Matching a target minimum direct gap within a set of crystals that contain germanium

Search among 10 crystals that contain germanium for a minimum direct gap of 0.66 eV, within 0.10 eV. Method: PBEsol in VASP, one candidate per run. Mean nearest-neighbour distance from earlier calculations, by candidate:

| candidate | mean nearest-neighbour distance (Å) |
|---|---|
| Li4SiGeO6 (Cm) | 1.7571 |
| ZnGeO3 (Pnma) | 1.9212 |
| Cd4SiGeO8 (P3m1) | 1.8815 |
| CdSiGeSnO7 (P1) | 1.7619 |
| Hf4Si2GeSnO16 (P-4m2) | 1.7960 |
| Ge4Sn3Te3Se4 (R3m) | 2.8457 |
| Si2GeC3 (P3m1) | 1.8962 |
| TiGeO4 (I-4m2) | 1.9019 |
| Si9Ge (I-4) | 2.3572 |
| ZrTi2GeO8 (P-4m2) | 1.9211 |

Among crystals that contain germanium, a larger mean nearest-neighbour distance mostly goes with a smaller minimum direct gap, according to earlier results. The search uses this. Candidate 1, Li4SiGeO6: minimum direct gap 4.46 eV. A candidate with a larger mean nearest-neighbour distance should bring the value down. The next one is Ge4Sn3Te3Se4, whose mean nearest-neighbour distance is 2.8457 Å, and it gives 0.22 eV. That is too low. Next comes a crystal with a smaller mean nearest-neighbour distance: Si9Ge, at 2.3572 Å. It gives 1.14 eV. In total, three runs were made. The wanted mean nearest-neighbour distance was expected between 2.3572 Å and 2.8457 Å, judging by the results and the rule that directed the search. The untried candidates all lie outside this range. The closest result belongs to Ge4Sn3Te3Se4: 0.22 eV.